Lattice parameter b of H5C9SClO (P-1) as a function of pressure

At what pressure does the lattice parameter b of H5C9SClO (P-1) equal 8.439 Å to within 0.020 Å? This is determined by PET-OMAD-S+D3(BJ) calculations in UPET 0.3.1. The set of permitted settings is restricted to 0, 1.5, 3 and 4.5 GPa.

The search begins at 0 GPa, where the value obtained is 8.706 Å. The setting 1.5 GPa is chosen next, since the value so far is too high and pressure usually shortens the lattice parameters. The calculation at 1.5 GPa gives 8.453 Å. The tolerance is met, and no further runs are needed. The search took two runs.